At which biaxial strain in the (001) plane does the effective hole mass of SiO2 (rutile) reach 1.26 mₑ, within 0.01 mₑ? We answer this with calculations using PBEsol in VASP. The runs are limited to -0.8, 0, +0.8 and +1.6 %.

We begin with 0 %. This gives 1.22 mₑ. Too low so far. A single run cannot show the direction. We therefore try +0.8 %, which gives 1.25 mₑ. The result agrees with 1.26 mₑ within the tolerance. The search ends after two runs.